# Matching a target volume per atom in ZnAl2S4 (spinel) through the strain along [110] under uniaxial stress

To find the strain along [110] under uniaxial stress at which the volume per atom of ZnAl2S4 (spinel) comes to 18.454 Å³ (within 0.010 Å³), I ran PBE calculations in VASP 6.6.1. Keep in mind that calculations could only be done for -0.8, 0, +0.8 and +1.6 %.

I began at 0 % and got 18.318 Å³.

Here the physics helps: stretching a crystal usually gives it more volume. With the current value too low, the search moves to +1.6 %, giving 18.456 Å³.

With that, the target is met within tolerance and no further runs are needed.